**Screening crystals of space group C2/m that contain oxygen by maximum zone-centre phonon frequency without LO shift**

The search looks among 14 crystals of space group C2/m that contain oxygen for one with a maximum zone-centre phonon frequency without LO shift of 539.8 cm⁻¹ ± 20.0 cm⁻¹. Candidates are calculated one by one with PET-OMat-S in UPET.

Values of mean nearest-neighbour distance from earlier calculations are available for all candidates and are shown in the following table.

| candidate | mean nearest-neighbour distance (Å) |
|---|---|
| VGaO4 | 1.81 |
| Mg2As2O7 | 1.78 |
| Ru2PbAs2H2O10 | 1.65 |
| ScIn2Cu3O6 | 1.93 |
| HfV3O8 | 1.94 |
| Sr3CdFe2O6 | 2.19 |
| HfNb3O8 | 2.07 |
| HfTa3O8 | 2.04 |
| Na2CoSnO4 | 2.19 |
| V2Cu2O7 | 1.77 |
| TaFePb2O6 | 2.13 |
| TiNbMo2O8 | 2.01 |
| GaSbO4 | 1.93 |
| Na2Cu2WO6 | 2.02 |

The search draws on a trend seen earlier for crystals of space group C2/m that contain oxygen: a larger mean nearest-neighbour distance mostly comes with a lower maximum zone-centre phonon frequency without LO shift.

We start with TaFePb2O6: 741.2 cm⁻¹. That is too high, so a crystal with a larger mean nearest-neighbour distance comes next: Sr3CdFe2O6, with a mean nearest-neighbour distance of 2.19 Å. It gives 528.2 cm⁻¹. This crystal meets the target of 539.8 cm⁻¹, and the search stops here.